**Setting the lattice parameter a of ZrGeO4 (P-4m2) by way of the pressure**

We look for the pressure that brings the lattice parameter a of ZrGeO4 (P-4m2) to 3.4786 Å (tolerance 0.0030 Å), calculating with rigid-ion Morse in LAMMPS. Only a fixed set of settings can be run here: 0, 3, 6 and 12 GPa.

The search begins at 0 GPa, with a result of 3.5059 Å. We are too high at the moment. Since pressure usually shortens the lattice parameters, 6 GPa is the sensible next step. It comes out at 3.4776 Å. That matches 3.4786 Å within the tolerance, so no more runs are needed. For exactly 3.4786 Å, interpolation between the runs gives roughly 5.79 GPa.